## Biaxial strain in the (100) plane as a control parameter for the volume per atom of CrInO3 (Pna2_1)

Calculations at the MACE-MPA-0 level with MACE were used to find the biaxial strain in the (100) plane for which the volume per atom of CrInO3 (Pna2_1) equals 11.46 Å³ to within 0.02 Å³. The available settings are restricted to 0, +0.8, +1.6 and +2.4 %.

A value of 11.12 Å³ resulted from the initial run at 0 %. The value obtained so far was too low. Since stretching a crystal usually gives it more volume, the search moved to +0.8 %, which gave 11.23 Å³. The target is reached at about +2.47 % according to a straight line through the last two results. At +2.4 %, the closest available setting, 11.45 Å³ was found. The target of 11.46 Å³ is thus met within the tolerance, and the search was concluded after three runs.